This section searches 12 crystals of space group Cm for a shear modulus of 37.9 GPa within 4.0 GPa. Each candidate is calculated in turn with PET-OMat-S in UPET. The table below collects the volume per atom of every candidate from earlier calculations.

```
candidate,volume per atom (Å³)
VMnAg5,17.09
AlIn2N3,14.05
Sc2Nb2AgAu,19.37
Si5Sn2C3,16.34
Cu4AgPt,13.52
Sc2Al3InN6,10.34
Y3Sc2InN6,13.39
SiSn2Pb,33.69
Al6Sb3As2P,26.28
Ge2PbTe2Se,29.70
AlGa2B3N6,8.64
Rb2Sn4Br5Cl5,33.95
```

Earlier results for crystals of space group Cm show that those with a larger volume per atom mostly have a lower shear modulus. This guides the choice of candidates.

1. Our first calculation, for AlGa2B3N6, gives a shear modulus of 128.8 GPa.
2. We continue with Al6Sb3As2P, whose volume per atom is larger at 26.28 Å³, because the last result is too high. This yields 32.3 GPa.
3. The result is too low. A smaller volume per atom points to Sc2Nb2AgAu, with 19.37 Å³, and the calculation gives 34.0 GPa.

This crystal meets the target of 37.9 GPa, and the search stops.